Locating a target longitudinal speed of sound for AlN (wurtzite) by scanning the strain along [1-100] under uniaxial stress

Using Quantum ESPRESSO 7.5 at the PBEsol level, we search for the strain along [1-100] under uniaxial stress that brings the longitudinal speed of sound of AlN (wurtzite) to 10.417 km/s within 0.009 km/s. Within this study, simulations are restricted to -1.2, 0, +1.2 and +2.4 %.

At 0 %, the initial calculation yields 10.543 km/s. This is too high, and one run does not indicate the direction, so a second run at -1.2 % follows. It gives 10.591 km/s. From a straight line through the two latest results, the target lies near +3.1 %. We use +2.4 %, the closest setting, and obtain 10.415 km/s. This lies within the tolerance of the target, so the search ends after three runs.